# Pressure required for a given lattice parameter c in Co2Pd2IrSi5 (P4mm)

Calculations with PBEsol in VASP 6.6.1 locate the pressure that brings the lattice parameter c of Co2Pd2IrSi5 (P4mm) to 15.122 Å, within 0.010 Å. The computed data cover only the settings 0, 3, 6 and 9 GPa.

A first calculation at 0 GPa yields 15.206 Å. The result is too high, and because pressure usually shortens the lattice parameters, the correction points toward 3 GPa. The run there gives 15.129 Å. The result matches the target of 15.122 Å within the tolerance, so the search ends after two runs.